# Determination of the biaxial strain in the (0001) plane at which MgGaInO4 (R3m) attains a target band gap

Calculations with PBEsol in VASP were used to find the biaxial strain in the (0001) plane that brings the band gap of MgGaInO4 (R3m) to 2.016 eV within 0.020 eV. The computed settings are restricted to -3, -1.5, 0, +1.5 and +3 %.

The first run, at 0 %, gives 2.061 eV. This is above the target. A single run does not show which direction to take, so a second run was made at +1.5 %, giving 1.965 eV. Neither 0 % nor +1.5 %, which are neighbouring settings, gives a result within the tolerance of the target, although the target of 2.016 eV lies between their results. The closer of the two is 0 %, at 2.061 eV. The target would be reached at about +0.7 % on a straight line between them.